## Finding the biaxial strain in the (001) plane that gives GeSnC2 (Cm) the wanted band gap

Using rev-vdW-DF2 in CP2K, I search for the biaxial strain in the (001) plane at which the band gap of GeSnC2 (Cm) equals 2.15 eV, within 0.01 eV. Before these calculations, I relaxed the crystal structures with r2SCAN. The settings at which I am able to carry out runs are -0.5, 0, +0.5 and +1 %.

My first run is at 0 %. The result is 2.13 eV.

The value is too low. With only one run I cannot tell in which direction to move, so I try -0.5 % next and obtain 2.16 eV.

This is within the tolerance, so the search ends here.